**TiO2 (C2/m): the pressure needed for a target band gap**

The aim is the pressure at which the band gap of TiO2 (C2/m) comes to 2.771 eV, within 0.005 eV. The runs use PBE in CP2K. No setting other than 0, 2, 4 and 6 GPa can be run.

Run one, at 0 GPa: 2.741 eV.

An extreme setting was tried first and returned a value below the target. The search continues on the one side left, with 2 GPa, which gives 2.772 eV. This is within the tolerance, so the search ends.